The question was at which thickness of a film with (110) faces the minimum direct gap of AlP (zinc blende) reaches 1.44 eV, within 0.04 eV. It was answered by calculations with PBE in VASP 6.6.1. Runs can only be carried out at the following settings: 5.8, 9.7, 13.5 and 17.4 Å.

The search was started at 17.4 Å, where 1.57 eV was obtained. Since the first run already used an extreme setting and its value came out too high, the search could only continue in one direction. The next run was made at 9.7 Å, which gave 1.33 eV. The results at 9.7 Å and 17.4 Å lie on either side of the target. A run at 13.5 Å, in between, gave 1.43 eV. This agrees with the target of 1.44 eV within the tolerance. In total, three runs were made.